Using PBEsol in VASP, we seek the pressure for which the lattice parameter a of BaSrPb2S6 (I-42m) comes to 6.8266 Å, allowing a tolerance of 0.0070 Å. Because the runs could be performed only at 0, 1, 2 and 3 GPa, the search for the wanted value is restricted to these settings.

Starting at 3 GPa, the calculation returns 6.7812 Å.
The value so far was too low. Because pressure usually shortens the lattice parameters, the next run used 2 GPa, which gave 6.8245 Å.
That is close enough to the target of 6.8266 Å, and the search is complete after two runs.